Matching a set change in volume per atom within gallium-doped crystals that contain silicon

For 13 gallium-doped crystals that contain silicon, the question is which one has a change in volume per atom of 0.8 %, give or take 0.1 %. The change in volume per atom of each candidate is calculated in turn with PET-OMat-S in UPET.

From earlier calculations, the candidates have the following values of the distance to the site's neighbours.

| candidate | crystal structure | defect | mean distance to neighbours (Å) |
|---|---|---|---|
| Si5GeN8 | Pm | Ga-doped, cell of 28 atoms | 1.8956 |
| Si2Ge5Sn | P3m1 | Ga-doped, cell of 32 atoms | 2.4326 |
| Co3Ru2Si5 | P4/mmm | Ga-doped, cell of 40 atoms | 2.6857 |
| Si3N4 | P6_3/m | Ga-doped, cell of 28 atoms | 1.8867 |
| RhSi | P2_13 | Ga-doped, cell of 32 atoms | 2.5878 |
| FeCo2Si | Heusler | Ga-doped, cell of 32 atoms | 2.4928 |
| Mg2SiGeN4 | Pc | Ga-doped, cell of 32 atoms | 1.9383 |
| Co3NiSi8 | Pmmm | Ga-doped, cell of 24 atoms | 2.4109 |
| Si5SnC6 | Cm | Ga-doped, cell of 24 atoms | 2.0177 |
| Si2Ge | P3m1 | Ga-doped, cell of 24 atoms | 2.4268 |
| W3MoSi8 | C2/m | Ga-doped, cell of 36 atoms | 2.6566 |
| SiC | C2/m | Ga-doped, cell of 72 atoms | 2.0330 |
| YScSi2O7 | C2 | Ga-doped, cell of 33 atoms | 1.8405 |

The choice of candidates follows a pattern seen in earlier results for gallium-doped crystals that contain silicon: a larger distance to the site's neighbours mostly comes with a smaller change in volume per atom.

Starting with Ga-doped Mg2SiGeN4, the calculation gives 2.3 %. The result exceeds the target. Moving to a larger distance to the site's neighbours, the next candidate is Ga-doped Si2Ge (2.4268 Å), which gives 0.9 %. With this result, the search has found its crystal.